Finding the strain along [001] under uniaxial stress that gives VPt (Pmma) a target volume per atom

At which strain along [001] under uniaxial stress does the volume per atom of VPt (Pmma) reach 14.144 Å³, within 0.020 Å³? We answer this with r2SCAN calculations in VASP. The available settings are 0, +1.5, +3 and +4.5 %. No other settings can be run.

At 0 %, the first run gives 14.052 Å³.
The current result is too low. It is known that stretching a crystal usually gives it more volume. This points to +1.5 %, which gives 14.155 Å³.
This lies within the tolerance. The search stops here, after two runs.